Which of the crystals that contain arsenic has the band gap I want?

The task: find among 10 crystals that contain arsenic one whose band gap is 0.72 eV, within 0.03 eV. I worked through the candidates one at a time with LDA in CP2K. For every candidate, the mean atomic mass is already known:

| candidate | structure | mean atomic mass (u) |
|---|---|---|
| VAs | NiAs type | 62.9 |
| GaInAsN | R3m | 68.4 |
| Y4AsClO4 | P2/m | 53.0 |
| ZnSnAs2 | R3m | 83.5 |
| AlIn2AsP2 | P3m1 | 65.6 |
| Ga4Sb2AsP | I-4 | 78.5 |
| Ga5Sb4As | R3m | 91.1 |
| Ga4AsP3 | P3m1 | 55.8 |
| AlGa2SbAs2 | Cm | 73.0 |
| Sc3AlGa4As8 | Pm | 65.0 |

To pick the next candidate, I leaned on a pattern seen in earlier results for crystals that contain arsenic: where the mean atomic mass is higher, the band gap is mostly smaller. First up is AlGa2SbAs2, with a band gap of 0.61 eV. Falling short of the target, I turned to a crystal with a lower mean atomic mass, AlIn2AsP2 at 65.6 u. It gives 0.62 eV. That is too low, so next comes a crystal with a lower mean atomic mass: VAs, with 62.9 u. It gives 0.00 eV. Against the rule of thumb, the result for VAs drifted away from the target. The mean atomic mass alone does not decide, and I went on. Since the value is too low, I chose Y4AsClO4, with a mean atomic mass of 53.0 u, which is lower. The result is 0.73 eV. That meets the target of 0.72 eV, so this crystal is the one.